### Matching a required formation energy within a set of crystals that contain magnesium

For 9 crystals that contain magnesium, the formation energy is calculated with PBE in VASP, candidate by candidate, until one reaches -0.398 eV/atom within 0.070 eV/atom. Earlier calculations give the volume per atom of each candidate, listed below.

```
candidate    structure  volume per atom (Å³)
Mg3AlBS6        Pmn2_1                 19.81
Sr3MgNi14          R3m                 14.62
Sr3Mg3FeBi4     P6_3mc                 31.60
Mg2CdO3           P3m1                 13.71
Mg2NF            P-3m1                 12.00
Mg2ZnCdO4       I4/mmm                 10.97
Mg3ZnO4            R3m                  9.83
NaMgCo6Si4        Imm2                 13.15
MgHg3O4           P3m1                 16.74
```

Among crystals that contain magnesium, a larger volume per atom mostly goes with a higher formation energy, according to earlier results. This guides the choice of candidates.

First calculated is Mg2ZnCdO4. Its formation energy comes out as -1.847 eV/atom.

With the value too low, MgHg3O4 follows, with a larger volume per atom of 16.74 Å³. It yields -0.749 eV/atom.

From the last two results, a linear estimate puts the target at about 18.58 Å³ in volume per atom. Among those left, Mg3AlBS6 is nearest at 19.81 Å³, and its result is -1.091 eV/atom.

Contrary to the rule of thumb, Mg3AlBS6 lies further from the target, which shows that volume per atom alone does not decide. The search goes on. To raise the result, the search moves to a larger volume per atom, choosing Sr3Mg3FeBi4 (31.60 Å³). Its result is -0.370 eV/atom.

At -0.370 eV/atom, Sr3Mg3FeBi4 meets the target of -0.398 eV/atom. In total, four runs were needed.